This workflow searches for the biaxial strain in the (001) plane that brings the mean nearest-neighbour distance of SiGe2Sn (P-4m2) to 2.5053 Å (tolerance 0.0020 Å). Each run is a PBE calculation in GPAW 26.7.0. Calculations can be carried out only at -1, 0, +1 and +2 %, so any answer is restricted to these settings.

We start at 0 %, which gives 2.5175 Å. At this point the result is too high. It is known that stretching a crystal usually moves its atoms apart, so the search moves to -1 %, obtaining 2.5066 Å. That is within the tolerance of the target value, and no further runs are needed.